# Finding a target lattice parameter a among crystals of space group Fm-3m that contain oxygen

I tried to identify which of 9 crystals of space group Fm-3m that contain oxygen has a lattice parameter a matching 7.76 Å within 0.01 Å. For this I ran PBEsol calculations in ABINIT 10.8.3, one candidate at a time. Before calculating anything, I listed the known mean atomic mass of every candidate.

```
candidate  mean atomic mass (u)
Sr2LiReO6                    46
BaTi2SnO6                    45
Ba2TiSnO6                    54
Ba2TiNbO6                    51
Sr2TiSnO6                    44
Ba2LaTaO6                    69
Sr2AlSbO6                    42
Sr2TaAlO6                    48
Ba2TaGaO6                    62
```

For crystals of space group Fm-3m that contain oxygen, earlier results suggest that the lattice parameter a is mostly larger when the mean atomic mass is higher. I used this rule to pick candidates.

The search started with BaTi2SnO6, whose lattice parameter a turned out to be 7.87 Å. This was too high, so I chose a crystal with a lower mean atomic mass next: Sr2AlSbO6, whose mean atomic mass is 42 u. It gave 7.77 Å. I took this crystal as the answer, having made two runs.